The density of CdSe (wurtzite) should come to 5.25 g/cm³, within 0.01 g/cm³. The biaxial strain in the (0001) plane that achieves this is sought with PBE in the unnamed code. The available settings are -0.75, 0, +0.75 and +1.5 %, and nothing in between can be run.

At 0 %, the first result is 5.34 g/cm³. So far the result is too high, and stretching a crystal usually lowers its density. That points to +0.75 %, which gives 5.29 g/cm³. The last two results, joined by a straight line, point to about +1.35 %. At +1.5 %, the closest setting, the value is 5.25 g/cm³. Here the search ends, since the result is within the tolerance.